# Locating the strain along [001] under uniaxial stress at which TiWO4 (Cmmm) attains a prescribed density

For TiWO4 (Cmmm), the aim is to find the strain along [001] under uniaxial stress at which the density comes to 7.527 g/cm³ within 0.004 g/cm³. Calculations with PET-MAD-S 1.6, carried out in UPET, settle the matter. It should be kept in mind that the available settings are restricted to 0, +1, +2 and +3 %, and no calculation can be performed between or beyond them.

The search opens with a run at +3 %, which gives 7.503 g/cm³.

It is known that stretching a crystal usually lowers its density. With the current value too low, this fixes the side on which the search must continue, and the run with +1 % returned 7.556 g/cm³.

A straight line through the last two runs reaches the target at about +2.1 %. The nearest available setting is +2 %, which gives 7.527 g/cm³.

The value is within the tolerance, so the search stops at this point.